**Adjusting share of Mo replaced by Ti to reach a target volume per atom for MoB2 (P6/mmm)**

To identify the share of Mo replaced by Ti giving a volume per atom of 8.71 Å³ (tolerance 0.01 Å³) for MoB2 (P6/mmm), we performed PBE calculations in GPAW 26.7.0 at several settings. Runs are available at 0, 33.3, 66.7 and 100 % and at no other settings.

A calculation at 100 % gives a value of 8.57 Å³. Since the first run was made at an extreme setting and the value obtained was too low, the remaining settings all lie on one side. Of these, 66.7 % is the next, and it gives 8.59 Å³. As the value moved towards the target without reaching it, we went on to 33.3 %, where the result is 8.72 Å³. As this falls within the tolerance, the search stops, having taken three runs in total.